Goal: the pressure at which the Young's modulus of BeO (wurtzite) reaches 387.4 GPa, within 2.0 GPa. Calculations use PET-OMAD-S in UPET. The available settings are 0, 3, 6 and 12 GPa. No others can be run.

The first run is at 0 GPa. It gives 349.6 GPa. An extreme setting was used for the first run. The value it gave was too low. The search can only move one way from there. 3 GPa came next. It gave 361.3 GPa. Drawing a straight line through the two latest runs points to about 9.7 GPa. So the next run is at 12 GPa, which gives 386.4 GPa. The value is within the tolerance. The target was 387.4 GPa. Runs made: three runs.